### Searching over the strain along [010] under uniaxial stress for a wanted band gap of Si7Ge3 (Cm)

We vary the strain along [010] under uniaxial stress for Si7Ge3 (Cm). The goal is a band gap of 0.172 eV, within 0.010 eV. The calculations use PBE in VASP. Settings in between cannot be run. The allowed settings are -2.4, -1.6, -0.8 and 0 %.

We begin with -0.8 %. This gives 0.357 eV.

We are above the target. With one run, the trend is unknown. The next run is at -2.4 % and gives 0.178 eV.

This value is close enough to the target. No further runs are needed.